At which biaxial strain in the (0001) plane does the bulk modulus of YAlN2 (P3m1) come to 128.5 GPa, within 1.0 GPa? We settle this by calculations with PBEsol in Quantum ESPRESSO. Calculations are available only at the following settings: -3, -1.5, 0, +1.5 and +3 %.

A first calculation at 0 % yields 138.0 GPa. Since the result is too high and one point says nothing about the trend, we add a run at -3 %. It gives 152.5 GPa. Drawing a straight line through the two most recent results, the target lies at roughly +2.0 %. At the nearest setting, +1.5 %, the result is 131.7 GPa. Continuing in the same direction to +3 % gives 125.7 GPa, as the previous step had not gone far enough. The two neighbouring settings +1.5 % and +3 % bracket the target of 128.5 GPa, and neither comes within the tolerance. The nearer result belongs to +3 % and equals 125.7 GPa. Drawing a straight line between the two results suggests that the target would be reached at about +2.3 %.